Calculations with LDA in SIESTA serve to determine the strain along [001] under uniaxial stress at which ZrZnNi4 (F-43m) reaches a volume per atom of 12.037 Å³, within 0.006 Å³. The accessible settings are limited to -1.6, -0.8, 0, +0.8 and +1.6 %, and no intermediate values can be run.

The first run, at 0 %, gives 12.005 Å³.
Physically, stretching a crystal usually gives it more volume. The value so far being too low, the next run uses +0.8 % and produces 12.036 Å³.
This is within the tolerance of the target, and the search ends.